Using GPAW with PBE, the minimum direct gap is calculated for one candidate at a time, to find which of 12 crystals that contain germanium has a value of 1.570 eV, within 0.070 eV. Earlier calculations give the volume per atom for every candidate, as shown in the following table.

```
candidate,structure,volume per atom (Å³)
Si3Ge,P-4m2,21.3
SiGe2,Imm2,22.7
HfGe2SnO8,I-4m2,12.0
Si2Ge,C2/c,21.5
GePb3Te4,P4/mmm,33.3
Ba2GeO4,I4/mmm,15.4
Ge4Te2SeS,Pmm2,25.0
Si9Ge5,Cm,21.6
NaAgGeS3,P2_1,24.5
Ge2TeS,Cm,24.6
Ge3N2O3,Cmc2_1,11.2
SiGe3O8,Cmmm,9.3
```

Among crystals that contain germanium, the minimum direct gap has mostly been found to decrease as the volume per atom becomes larger in earlier results, so this helped decide which candidate to try next.

1. The first candidate is Ge4Te2SeS, and its minimum direct gap comes out as 0.232 eV.
2. This is too low, so the next candidate has a smaller volume per atom: Ge3N2O3, with 11.2 Å³. It gives 0.928 eV.
3. The value is too low. The next choice is therefore SiGe3O8, which has a smaller volume per atom of 9.3 Å³, and its result is 1.799 eV.

At this point the search has to end. The results so far, read together with the rule we followed, point to a volume per atom somewhere between 9.3 Å³ and 11.2 Å³, but there is no candidate left to try in that interval. Of the three runs, the one for SiGe3O8 came nearest, giving 1.799 eV.